## Finding a crystal with a chosen volume per atom among crystals of space group R3 that contain oxygen

Among 8 crystals of space group R3 that contain oxygen, one with a volume per atom of 10.0 Å³ (tolerance 0.1 Å³) is sought. Candidates are calculated one after the other with revTPSS in VASP.

To guide the choice, the table below gives the known mean atomic mass of every candidate.

<table>
<tr><th>candidate</th><th>mean atomic mass (u)</th></tr>
<tr><td>Al3InO6</td><td>29.18</td></tr>
<tr><td>Li2ZrTeO6</td><td>32.87</td></tr>
<tr><td>ScGaIn2O6</td><td>44.03</td></tr>
<tr><td>Ga3In3WO12</td><td>48.92</td></tr>
<tr><td>ScAlGa2O6</td><td>30.74</td></tr>
<tr><td>Li2HfTeO6</td><td>41.60</td></tr>
<tr><td>LuAlGa2O6</td><td>43.74</td></tr>
<tr><td>Li2TiTeO6</td><td>28.53</td></tr>
</table>

In earlier results for crystals of space group R3 that contain oxygen, crystals with a higher mean atomic mass were mostly found to have a larger volume per atom. This is taken into account when selecting the next candidate.

We start with LuAlGa2O6, which gives 10.2 Å³. This is too high, so a crystal with a lower mean atomic mass is next: Li2HfTeO6, whose mean atomic mass is 41.60 u. It gives 10.6 Å³. For Li2HfTeO6 the value moved the wrong way, which shows that the mean atomic mass is not the only factor. The search continues from here. To bring the value down, we go to a lower mean atomic mass. The candidate Li2ZrTeO6, at 32.87 u, gives 10.8 Å³. The step to Li2ZrTeO6 increased the distance to the target. Clearly the mean atomic mass does not account for everything, so we continue. Since the value is too high, the next candidate is Li2TiTeO6, with a lower mean atomic mass of 28.53 u. Its result is 10.0 Å³. It matches the target of 10.0 Å³ within the tolerance, and the search stops after four runs.